The aim of this part was to find the pressure at which the lattice parameter c of GeSn2C (P-4m2) reached 5.60 Å, within 0.01 Å. To answer this, calculations were run with PET-OMat-S in UPET 0.3.1. The only settings at which runs could be carried out were 0, 2, 4 and 6 GPa.

I started at 0 GPa, which gave 5.76 Å. At this point the value was too high. From physics, pressure usually shortens the lattice parameters. Following this, 2 GPa was run next and gave 5.70 Å.

A straight line through the last two runs reached the target at about 5.3 GPa. The nearest available setting was 6 GPa, which gave 5.60 Å. The result was within the tolerance, and the search ended here after three runs.

All the runs described above are listed in the table below, in the order in which they were carried out.

```
pressure (GPa),c (Å)
0,5.76
2,5.70
6,5.60
```